We looked for a crystal with a Young's modulus of 346.7 GPa, give or take 9.0 GPa, among 9 crystals that contain nitrogen. Candidates were calculated one by one with SevenNet-l3i5+D3(BJ) in SevenNet.

Here is the formation energy for each candidate, taken from earlier calculations.

```
candidate,formation energy (eV/atom)
Mg4Si3GeN8 (P1),-1.18
Al5GaN6 (R3),-1.39
Sc4AlN5 (C2/m),-1.91
Mg4SiGe3N8 (P1),-0.88
Mg2SiGeN4 (Pc),-1.03
In7As3P3N (Imm2),-0.10
Sc4InN5 (C2/m),-1.66
Li2C2SN2O (Pm),-0.73
AlGa2As3N6 (Cm),-0.24
```

In earlier results for crystals that contain nitrogen, the ones with a higher formation energy have mostly had a lower Young's modulus. We use this to pick the next candidate.

1. Starting with Al5GaN6, we get 283.5 GPa.
2. That is too low, so next comes a crystal with a lower formation energy: Sc4InN5, at -1.66 eV/atom. It gives 309.2 GPa.
3. Since that is too low, we pick Sc4AlN5, whose formation energy is lower at -1.91 eV/atom. Its result is 341.9 GPa.

This is the crystal the search was after, found after three runs.